**Matching a desired maximum atomic spin moment within crystals that contain palladium**

Which of 13 crystals that contain palladium has a maximum atomic spin moment of 2.189 μB, within 0.100 μB? To answer this, the maximum atomic spin moment is calculated candidate by candidate at the r2SCAN level using GPAW. The crystal structures had previously been relaxed with PBEsol.

The density of states near the Fermi level of each candidate, known from earlier calculations, is listed below.

<table>
<tr><th>candidate</th><th>DOS within 0.2 eV of the Fermi level (states/eV per atom)</th></tr>
<tr><td>CoPd (WC type)</td><td>0.869</td></tr>
<tr><td>AgPd2Ru (Heusler)</td><td>0.730</td></tr>
<tr><td>Ni2Pd (I4/mmm)</td><td>1.193</td></tr>
<tr><td>Co3Pd (P-6m2)</td><td>0.779</td></tr>
<tr><td>Ni2Pd (Immm)</td><td>1.236</td></tr>
<tr><td>MnFe2Pd3 (Pmmm)</td><td>0.527</td></tr>
<tr><td>CoPd (R-3m)</td><td>0.993</td></tr>
<tr><td>MnPd5 (Cmmm)</td><td>0.791</td></tr>
<tr><td>FeCo2Pd (P4/mmm)</td><td>0.737</td></tr>
<tr><td>Fe2Co2Ni3Pd (Pmm2)</td><td>0.556</td></tr>
<tr><td>Fe2Pd (Immm)</td><td>0.716</td></tr>
<tr><td>Fe2CoPd (P4/mmm)</td><td>0.801</td></tr>
<tr><td>Co2Ni3PdRu2 (Pmm2)</td><td>0.836</td></tr>
</table>

Earlier results for crystals that contain palladium indicate that those with a higher density of states near the Fermi level mostly have a smaller maximum atomic spin moment, and this trend guides the choice of candidates. The first candidate, Ni2Pd (I4/mmm), gives a maximum atomic spin moment of 0.889 μB. As this falls short of the target, a crystal with a lower density of states near the Fermi level is chosen next: CoPd (WC type), with 0.869 states/eV per atom, which gives 2.134 μB. The result agrees with 2.189 μB within the tolerance, so this crystal is the one sought.